### Finding the biaxial strain in the (001) plane at which CuBSe2 (I-42d) reaches a target minimum direct gap

The aim is to find the biaxial strain in the (001) plane at which CuBSe2 (I-42d) has a minimum direct gap of 1.385 eV, within 0.005 eV. Each run is an rVV10 calculation in VASP 6.6.1. No settings other than 0, +0.5, +1 and +1.5 % can be run.

A first calculation at 0 % yields 1.448 eV.

Because the first run sat at the edge of the range and its value was too high, the search can only move in one direction. +0.5 % is next and yields 1.416 eV.

The last two results, joined by a straight line, reach the target at about +0.98 %. At +1 %, the nearest available setting, the result is 1.385 eV.

That meets the target of 1.385 eV. Search complete.